## Finding the pressure that gives GdMgHgPt (F-43m) the density we want

We want to find the pressure at which GdMgHgPt (F-43m) has a density of 11.55 g/cm³, give or take 0.03 g/cm³. To get there, we run PBE in the unnamed code. The runs are limited to 0, 1.5, 3 and 4.5 GPa, with nothing in between.

The first run, at 0 GPa, gives 11.18 g/cm³.

The value so far is too low, and we know that pressure raises the density. That points us to 3 GPa, which gives 11.57 g/cm³.

So we're within the tolerance, and that ends the search.